I searched 16 crystals that contain platinum for a mean nearest-neighbour distance of 2.43 Å, allowing 0.01 Å. The calculations were made with SevenNet-l3i5 in SevenNet, one candidate after another.

The known values of mean atomic mass for the candidates are these:

\begin{tabular}{lrr}
\hline
candidate & structure & mean atomic mass (u) \\
\hline
Pt2SiGe & Pmma & 122.7 \\
MnCoNiPt & Pmm2 & 91.9 \\
SrPt2PbO6 & P-6m2 & 78.1 \\
CoNiPt2 & I-4m2 & 126.9 \\
Al3Ga3Ni2Pt2 & Pm & 79.8 \\
TiPt & Pmma & 121.5 \\
HgPt6Sn & R-3m & 186.2 \\
Pt2Ge & P-62m & 154.3 \\
LuPtBi & half-Heusler & 193.0 \\
Fe2CoNi5Pt8 & I-42m & 126.5 \\
Cr3Pt & P6\_3/mmc & 87.8 \\
Ni3PtSi2Sn2 & Pm & 83.1 \\
Al5Ni2Cu2Pt & P3m1 & 57.4 \\
Al3CoNiPt & P4mm & 65.6 \\
Co4NiCu2Pt & P2/m & 77.1 \\
Na2ZnPt & P4/mmm & 76.6 \\
\hline
\end{tabular}

For crystals that contain platinum, earlier results indicate that the mean nearest-neighbour distance is mostly larger where the mean atomic mass is higher. The choice of candidates followed this.

For Al3Ga3Ni2Pt2, the first candidate, the result was 2.50 Å. That is too high, so I took a crystal with a lower mean atomic mass next: Al5Ni2Cu2Pt, with a mean atomic mass of 57.4 u. It gave 2.43 Å. The search can stop here, as this crystal matches the target value, 2.43 Å.